Among 10 crystals that contain tin, we look for one whose elastic constant C44 lies within 4.0 GPa of 76.8 GPa. The calculations use VASP at the r2SCAN+D3(BJ) level, one candidate at a time.

The mean nearest-neighbour distance of each candidate is known from earlier calculations and is listed below.

\begin{tabular}{lrr}
\hline
candidate & structure & mean nearest-neighbour distance (Å) \\
\hline
SrSnO3 & cubic perovskite & 2.1941 \\
MgSnAs2 & I-42d & 2.6020 \\
SnI4 & P-43m & 2.6845 \\
CaSnO3 & cubic perovskite & 2.1707 \\
SnTe2 & R-3m & 2.9660 \\
SnAs & rock salt & 2.8544 \\
SnSe2 & R-3m & 2.7120 \\
SnSeS & P3m1 & 2.6247 \\
SnCl4 & P-43m & 2.2980 \\
Si2SnC & I-42d & 2.1085 \\
\hline
\end{tabular}

Earlier results for crystals that contain tin show that those with a larger mean nearest-neighbour distance mostly have a lower elastic constant C44, and this guides the choice of the next candidate. The calculation for SnTe2, the first candidate, yields an elastic constant C44 of 7.0 GPa. Too low. The next choice is SnCl4, whose mean nearest-neighbour distance of 2.2980 Å is smaller, and it yields 6.0 GPa. The result for SnCl4 moved away from the target, contrary to the rule of thumb, so the mean nearest-neighbour distance does not determine the outcome on its own. The search continues. Since the value is too low, Si2SnC is tried next because of its smaller mean nearest-neighbour distance of 2.1085 Å. Its result is 104.0 GPa. A straight line through the last two results puts the target at a mean nearest-neighbour distance of about 2.1611 Å. Of the remaining candidates, CaSnO3 comes closest (2.1707 Å), and it gives 79.3 GPa. As this falls within the tolerance, the search ends with this crystal after four runs.